We want to find, among 14 sheets that contain selenium, one whose energy above the bulk is 0.732 J/m² to within 0.010 J/m². Each candidate is calculated in turn with PBE+D3(BJ) in the unnamed plane-wave code. The table below lists the layer spacing of each candidate, taken from earlier calculations.

| candidate | form | layer spacing (Å) |
|---|---|---|
| TiSeS | 3 layers | 5.77 |
| Hf4PtSe2S8 | 2 layers | 5.86 |
| Al2SeS | 2 layers | 8.17 |
| TaSn2SeS5 | 2 layers | 5.85 |
| In4TeSeS2 | 3 layers | 8.40 |
| GaIn2Se3 | 2 layers | 8.21 |
| TiSe2 | 5 layers | 5.90 |
| GaSbTeSe2 | 3 layers | 9.43 |
| ReWSe4 | 2 layers | 6.44 |
| HfPtTe2Se2 | 2 layers | 6.27 |
| NbWSe4 | 2 layers | 6.26 |
| Mo3Se5S | 3 layers | 6.32 |
| Bi4SeS5 | 2 layers | 9.26 |
| PtSe2 | 4 layers | 4.88 |

In earlier results for sheets that contain selenium, the layer spacing and the energy above the bulk mostly move in opposite directions, those with a larger layer spacing having a lower energy above the bulk. We follow this trend in choosing. The search opens with TiSeS, whose energy above the bulk is 0.568 J/m². Being below the target, this points to a smaller layer spacing, so we try PtSe2 at 4.88 Å. It yields 0.737 J/m². This is the crystal we wanted, and the search ended after two runs.